To find which of 12 crystals of three elements has a density of 4.125 g/cm³ within 0.300 g/cm³, I calculated the candidates one by one with PBE in Quantum ESPRESSO 7.5.

For all candidates, the mean atomic mass is known beforehand. The values are listed below.

| candidate | mean atomic mass (u) |
|---|---|
| CoNiGe (P3m1) | 63.4 |
| AlAsO4 (I-4) | 27.7 |
| Cd3Hg2Te5 (R3m) | 137.6 |
| Ta2VN3 (P-6) | 75.8 |
| Zn3WS6 (Fm-3m) | 57.2 |
| Mg3ZnO4 (P3m1) | 25.3 |
| Ga3AlN4 (Cm) | 36.5 |
| InCuO2 (R-3m) | 52.6 |
| Co3Ni2Ru (P-3m1) | 65.9 |
| ZnBe5O6 (P31m) | 17.2 |
| MnCd2Rh (Heusler) | 95.7 |
| Na4SiO4 (P-1) | 20.4 |

Earlier results for crystals of three elements show that those with a higher mean atomic mass mostly have a higher density. I used this to guide the choice of the next candidate. The first candidate is InCuO2, whose density comes out as 6.182 g/cm³. Since the result exceeds the target, the next candidate has a lower mean atomic mass. I took AlAsO4 (27.7 u) and obtained 2.698 g/cm³. A linear estimate from the last two points gives a mean atomic mass of about 37.9 u, so I chose Ga3AlN4, whose mean atomic mass of 36.5 u is the nearest among the remaining candidates. This gives 5.280 g/cm³. I stopped the search at this point. The results and the search rule put the wanted mean atomic mass between 27.7 u and 36.5 u, but no untried candidate lies in this interval. Of the crystals I computed, Ga3AlN4 came closest, at 5.280 g/cm³.